Among 14 crystals of space group R32 that contain molybdenum, which one has a volume per atom of 12.48 Å³, within 0.20 Å³? We calculate the volume per atom one candidate at a time with PET-OMat-S in UPET. The table below gives the mean atomic mass, which we already have for each candidate.

| candidate | mean atomic mass (u) |
|---|---|
| Ti3Al2Mo3 | 60.7 |
| Cr3Mo3Sn2 | 85.2 |
| Ta5Mo3 | 149.1 |
| Nb3Al2Mo3 | 77.6 |
| Cr3Ga2Mo3 | 72.9 |
| AlMo2N3 | 43.5 |
| Al5Mo | 38.5 |
| Cr3Mo3Pb2 | 107.3 |
| Cr3Mo3Si2 | 62.5 |
| Mo3PC2 | 57.1 |
| Cr3Mo3Ge2 | 73.6 |
| W5Mo3 | 150.9 |
| Ru5Mo3 | 99.2 |
| Nb5Mo3 | 94.0 |

Earlier results for crystals of space group R32 that contain molybdenum show that a higher mean atomic mass mostly goes with a larger volume per atom, and we use that to pick the next candidate. The first calculation is for Ti3Al2Mo3, and the result is 15.83 Å³. We're above the target, so we pick AlMo2N3, whose mean atomic mass of 43.5 u is lower. That gives 9.76 Å³. Drawing a straight line through the last two points, the target should sit near a mean atomic mass of 51.2 u. The closest remaining candidate is Mo3PC2, at 57.1 u, which gives 11.84 Å³. Let me sum up where we are. The rule behind the search, together with the results in hand, narrows the mean atomic mass of the crystal we need to the range from 57.1 u to 60.7 u. None of the remaining untried candidates sits inside it, so the search stops here. The closest value we saw was 11.84 Å³, and it belongs to Mo3PC2.